The question: which of 14 crystals of two elements has a minimum direct gap of 2.093 eV, within 0.200 eV? The minimum direct gap is calculated with WC in GPAW, one candidate at a time. Structure relaxation was done separately, with PBE.

The candidates and their known mean atomic mass:

| candidate | structure | mean atomic mass (u) |
|---|---|---|
| SnO2 | Pbcn | 50.24 |
| SiC | wurtzite | 20.05 |
| CoSb3 | Im-3 | 106.05 |
| Ag2O3 | Fdd2 | 52.75 |
| PbSe | rock salt | 143.09 |
| AlN | wurtzite | 20.49 |
| In2Se3 | Cc | 93.31 |
| SnO2 | P3_221 | 50.24 |
| Ta2O5 | Cmmm | 63.13 |
| SiO2 | P6_222 | 20.03 |
| Si5Ge3 | Pm | 44.79 |
| Si3N4 | P31c | 20.04 |
| SiC | P6_3mc | 20.05 |
| Nb2O5 | Pmm2 | 37.97 |

The trend holds within crystals of two elements. Earlier results link a higher mean atomic mass to a smaller minimum direct gap in most cases. So the mean atomic mass guides the choice.

Starting with SnO2 (Pbcn), we obtain 0.904 eV.

Below the target, so we move to a lower mean atomic mass. AlN (20.49 u) yields 3.951 eV.

Drawing a straight line through the last two results gives about 38.63 u for the mean atomic mass. Of those left, Nb2O5 (37.97 u) is nearest: 2.075 eV.

This crystal is the one sought. The search took three runs.